# HgTe (zinc blende): finding the share of Hg replaced by Zn that gives the wanted lattice parameter a

We look for the share of Hg replaced by Zn at which the lattice parameter a of HgTe (zinc blende) reaches 6.09 Å, within 0.02 Å, and answer this with Stillinger-Weber calculations in LAMMPS. At present the workflow accepts just the settings 0, 25, 50, 75 and 100 %.

The first result is 6.46 Å, at 0 %. At the outermost setting the first run gives a value that is too high. The remaining candidates all lie on one side, and the next run, with 50 %, gives 6.28 Å. We move in the right direction but fall short, so the next run is at 75 %, further on. It yields 6.19 Å. The last step goes the right way but not far enough, so we continue to 100 %. It gives 6.10 Å. This lies within the tolerance, and the search closes after four runs.